# Strain along [100] under uniaxial stress needed for a chosen volume per atom in ZrNbN2 (P4/mmm)

At what strain along [100] under uniaxial stress does the volume per atom of ZrNbN2 (P4/mmm) reach 11.55 Å³, within 0.01 Å³? Calculations with PET-MAD-S 1.6 in UPET 0.3.1 were used to find out. Bear in mind that we can only look at -1.5, -0.75, 0, +0.75 and +1.5 %, since those are the settings for which runs can be done here.

The first run, at 0 %, gives 11.49 Å³. The value so far is too low. Since stretching a crystal usually gives it more volume, the next setting to try is +0.75 %, which gives 11.52 Å³. A straight line through the last two runs reaches the target at about +1.50 %. The nearest available setting is +1.5 %, which gives 11.55 Å³. This is within the tolerance of the target, so the search stops here after three runs.